# Finding the biaxial strain in the (100) plane that gives GaAlAs2 (Cm) a chosen mean nearest-neighbour distance

Task: find the biaxial strain in the (100) plane that brings the mean nearest-neighbour distance of GaAlAs2 (Cm) to 2.429 Å. The result may deviate by 0.002 Å. We compute with PET-MAD-S 1.6 in UPET 0.3.1. We can run the calculation at -1.6, -0.8, 0, +0.8 and +1.6 %, and at no other setting.

The first run is at 0 %. It gives 2.455 Å. The value so far is too high. We know that stretching a crystal usually moves its atoms apart. The next setting is therefore -0.8 %. It gives 2.443 Å. A straight line through the last two runs reaches the target at about -1.73 %. The nearest available setting is -1.6 %. It gives 2.430 Å. The target of 2.429 Å is met within the tolerance. The search stops here.